For ScAl3N4 (Pm-3m), the density should reach 4.022 g/cm³, give or take 0.005 g/cm³. The setting varied is the strain along [110] under uniaxial stress, and each run uses PBE in ABINIT 10.8.3. Runs are available only at the following settings: 0, +1, +2 and +3 %.

A first run at 0 % yields 4.033 g/cm³. Going to +1 % is the natural next step, because the value is too high and stretching a crystal usually lowers its density. The run at +1 % gives 4.006 g/cm³. The search ends without a match. Settings 0 % and +1 % are neighbours, and the target of 4.022 g/cm³ falls between their results, yet both miss the tolerance. The nearer one is 0 %, which gives 4.033 g/cm³. Drawing a straight line between the two results puts 4.022 g/cm³ at roughly +0.4 %.